### Target lattice parameter b of MgAl2O4 (Cmcm): determination of the share of O replaced by S

At which share of O replaced by S does the lattice parameter b of MgAl2O4 (Cmcm) reach 9.33 Å, within 0.01 Å? Calculations with SG4 in VASP 6.6.1 answer this. Calculations are available only at 0, 2.5, 4.17 and 6.25 %.

The search begins at 2.5 %, giving 9.29 Å.

This is too low, and one run does not show which way to go, so a second run follows at 0 %. It gives 9.18 Å.

By a straight line through the last two results, the target lies at about 3.4 %. Run at the nearest setting, 4.17 %: 9.36 Å.

No setting meets the tolerance. The target 9.33 Å lies between the results for 2.5 % and 4.17 %, but neither is close enough. The nearest is 4.17 %, with 9.36 Å. Linear interpolation reaches the target at about 3.5 %.